The task is to find the biaxial strain in the (0001) plane at which MgZnO2 (P3m1) has a volume per atom of 12.42 Å³, within 0.01 Å³. Calculations with PBE in VASP provide the answer. For this task, you pick your runs from 0, +1.2, +2.4 and +3.6 % and from nothing else.

Run one uses 0 % and returns 12.28 Å³. The current value is too low. From physics we know that stretching a crystal usually gives it more volume, so +2.4 % is the sensible next choice. It yields 12.52 Å³. A straight line through the last two runs reaches the target at about +1.4 %. The nearest available setting is +1.2 %, which gives 12.42 Å³. This lies within the tolerance, so the search stops.